**Finding the biaxial strain in the (0001) plane that gives Zn2BeSeS2 (P3m1) the wanted volume per atom**

Using PBEsol in VASP, we look for the biaxial strain in the (0001) plane at which the volume per atom of Zn2BeSeS2 (P3m1) equals 19.384 Å³ to within 0.060 Å³. Keep in mind that calculations are available only at -1.5, 0, +1.5 and +3 %, so the answer has to be one of these settings.

The first run, at 0 %, gives 18.559 Å³. So far the result is too low. Recall that stretching a crystal usually gives it more volume. Following that, we try +3 % next and obtain 19.360 Å³. The target is met within the tolerance, and the search is complete.